**Searching among films that contain thorium for a wanted electron affinity**

This section searches 16 films that contain thorium for one with an electron affinity of 3.000 eV. A deviation of 0.050 eV is allowed. Each candidate is calculated separately with PBEsol in the unnamed plane-wave code.

The next table shows one value per candidate. It is the mean nearest-neighbour distance, taken from earlier calculations.

| candidate | crystal structure | film | mean nearest-neighbour distance (Å) |
|---|---|---|---|
| ThGeO4(001) | I4_1/a | 11.5 Å | 1.8685 |
| Th2CeO6(001) | Immm | 11.7 Å | 2.2950 |
| ThZrAg2P2O2(100) | – | 8 Å, Zr at the surface | 2.3236 |
| ThSiO4(110) | I4_1/amd | 10.1 Å | 1.7570 |
| ThSO(100) | P4/nmm | 5.9 Å | 2.4539 |
| Th5Si5Se4O16(110) | – | 13 Å, Se at the surface | 1.8497 |
| ThS2(001) | Pnma | 17.1 Å | 2.7753 |
| ThTi2O6(010) | C2/m | 5.7 Å | 1.8866 |
| ThBaTe4(110) | C2/m | 5.7 Å | 2.9856 |
| ThAgPO(100) | P4/nmm | 4.0 Å | 2.3696 |
| ThSeO(100) | P4/nmm | 6.0 Å | 2.5000 |
| ThCo2As2(100) | P4/nmm | 4.1 Å | 2.3587 |
| ThSbTe(100) | P4/nmm | 8.8 Å | 3.1143 |
| ThCl4(110) | I4_1/amd | 9.0 Å | 2.6696 |
| ThPdSn(110) | half-Heusler | 9.5 Å | 2.7842 |
| ThHfSi2O8(100) | I-4m2 | 10.3 Å | 1.7314 |

The choice of candidate follows earlier results. For films that contain thorium, the mean nearest-neighbour distance and the electron affinity mostly rise together.

For the first run, I chose ThHfSi2O8(100). Its calculated electron affinity is 2.834 eV. The result falls short of the target. The next crystal needs a larger mean nearest-neighbour distance. ThGeO4(001) fits this with 1.8685 Å. Its result is 3.031 eV. The target of 3.000 eV is met within the tolerance. The search over crystals took two runs.